This page records a search among 12 crystals that contain cerium for a mean nearest-neighbour distance of 2.759 Å (tolerance 0.040 Å). Each candidate was calculated individually with LDA as implemented in VASP 6.6.1.

The known mean atomic masses of the candidates are as follows.

\begin{tabular}{lr}
\hline
candidate & mean atomic mass (u) \\
\hline
Ce3Al (Cu3Au type) & 112 \\
CeRuPO (P4/nmm) & 72 \\
CeSO (half-Heusler) & 63 \\
CeO2 (rutile) & 57 \\
CeTeO (half-Heusler) & 95 \\
CeFe4P12 (Im-3) & 43 \\
Ce2SnS5 (Pbam) & 70 \\
CeTe (CsCl type) & 134 \\
Ce3In (Cu3Au type) & 134 \\
CeZnSbO (P4/nmm) & 86 \\
Ce3Ga (Cu3Au type) & 123 \\
Ce2ZrS6 (P-3m1) & 63 \\
\hline
\end{tabular}

For crystals that contain cerium, earlier results indicate that the mean nearest-neighbour distance is mostly larger where the mean atomic mass is higher. The choice of candidates follows this tendency.

1. For CeFe4P12, the first candidate, the calculated mean nearest-neighbour distance is 2.240 Å.
2. The value lies below the target. CeTeO, whose mean atomic mass is higher at 95 u, is therefore calculated next and gives 2.846 Å.
3. Linear estimate from the last two results: a mean atomic mass of about 88 u. The closest remaining candidate is CeZnSbO, at 86 u. It gives 2.507 Å.

With three runs completed, the search is closed without a result. The wanted crystal is expected to have a mean atomic mass somewhere between 86 u and 95 u, according to the results and the rule followed throughout, and no untried candidate meets this condition. The closest value was 2.846 Å, found for CeTeO.